The question is which biaxial strain in the (0001) plane brings the density of Hf2Ti2AlN3 (P6_3/mmc) to 8.791 g/cm³, with a tolerance of 0.020 g/cm³. It is answered with PBE calculations in VASP 6.6.1. The available settings are limited to -2, -1, 0, +1 and +2 %.

Starting at −1 %, the result is 8.684 g/cm³.

The last result is too low. Given that stretching a crystal usually lowers its density, the search moves to −2 %. This setting yields 8.801 g/cm³.

This run is within the tolerance. No further settings are tried.

An interpolation between the runs puts the exact value of 8.791 g/cm³ at about −1.91 %.